## Finding the strain along [11-20] under uniaxial stress at which BN (wurtzite) reaches a target band gap

The task is to tune the strain along [11-20] under uniaxial stress for BN (wurtzite) until its band gap is 4.93 eV, give or take 0.01 eV. Each run is an LDA calculation in ABINIT. These calculations start from structures relaxed with PBE. Runs are possible only at -2.4, -1.6, -0.8 and 0 %.

First run: 0 %. Result: 5.06 eV. The first run used the setting at one end of the range, and its value came out too high. Only settings on one side remain, so −0.8 % is next. It gives 5.00 eV.

The last two runs define a straight line. It meets the target at roughly −1.73 %. At −1.6 %, the nearest setting, we get 4.93 eV. The result lies within the tolerance, so the search is over.